Among crystals that contain palladium, one with the right density

To find which of 11 crystals that contain palladium reaches a density of 15.1 g/cm³, to within 0.2 g/cm³, the candidates go through MACE-MPA-0 calculations in MACE 0.3.16 one at a time. The mean atomic mass of every candidate is already known and listed below.

| candidate | structure | mean atomic mass (u) |
|---|---|---|
| Ni2PdPt | P4mm | 104.72 |
| CuPdSn2 | Pnnm | 101.85 |
| AgPd2Sn | F-43m | 109.86 |
| CoPdSiGe | Pm | 66.52 |
| MnCoCuPd | Pmm2 | 70.96 |
| Co2Pd | C2/m | 74.76 |
| Co4Ni8PdPt | P2/m | 71.91 |
| Pd5Re3 | Pmm2 | 136.34 |
| Pd2Pt2Si3Ge | Pm | 94.99 |
| In2Pd | I4/mmm | 112.02 |
| FePd4 | R-3m | 96.30 |

Within crystals that contain palladium, earlier results link a higher mean atomic mass to a higher density in most cases. That link steers the choice.

First up is Co4Ni8PdPt, which gives 10.1 g/cm³.

The result is too low. Aiming higher, we pick a candidate with a higher mean atomic mass, namely In2Pd with 112.02 u, and obtain 9.1 g/cm³.

Contrary to the rule of thumb, In2Pd lands further from the target, a sign that mean atomic mass alone does not decide the outcome. We go on. Since the result is too low, the search turns to Pd5Re3, whose mean atomic mass is higher at 136.34 u. Its result is 15.1 g/cm³.

This is the crystal the search was looking for, found after three runs.